Problem: find a crystal among 10 films that contain caesium with an ionisation energy of 6.29 eV, within 0.10 eV. Method: calculate the ionisation energy with PBE in CP2K, candidate by candidate. These calculations use structures that had already been relaxed with PBEsol.

From earlier calculations we know the band gap of each candidate. These values are collected below.

```
candidate          crystal structure                    film  band gap (eV)
CsBiF6(11-20)                    R-3                   8.0 Å           3.17
CsK3Na2Br6(11-20)                  –  7 Å, Na at the surface           3.75
CsRbCl2(10-10)                 P-3m1                  12.0 Å           4.53
Cs2NbCuSe4(100)                 Fddd                   5.7 Å           0.25
Cs2NaBr3(11-20)                P-3m1                   7.1 Å           3.60
Cs2NiO2(110)                  I4/mmm                  12.3 Å           1.16
Cs2Pt3Se2S2(110)                Fmm2                   5.6 Å           0.26
Cs2TiBr2Cl4(110)                Imm2                  18.0 Å           1.72
CsReN2F2(001)                   C2/c                   6.1 Å           1.76
CsKBr2(11-20)                      –  7 Å, Cs at the surface           3.79
```

Among films that contain caesium, a larger band gap mostly goes with a higher ionisation energy, according to earlier results. We use this to choose the next candidate.

The first candidate is CsKBr2(11-20), with an ionisation energy of 5.37 eV. Too low. A larger band gap should help, so the next candidate is CsRbCl2(10-10), with a band gap of 4.53 eV. It gives 6.24 eV. The search is therefore complete after two runs, and this crystal is the answer.